**Search over share of Sr replaced by Ba for a prescribed lattice parameter c in SrCuO2 (Cmcm)**

Target: a lattice parameter c of 8.4137 Å (tolerance 0.0080 Å) for SrCuO2 (Cmcm), adjusted through the share of Sr replaced by Ba. Method: PBEsol, VASP 6.6.1. Calculations are available only at 0, 25, 50, 75 and 100 %.

A first run was made at 75 %. It gives 8.3699 Å. Since the result falls short of the target and one run does not indicate the direction, a second calculation was made at 50 %. It yields 8.3181 Å.

The last two results, connected by a straight line, meet the target at about 96 %. At 100 %, the closest available setting, the result is 8.4119 Å. This value lies within the tolerance of the target, and the search stops here.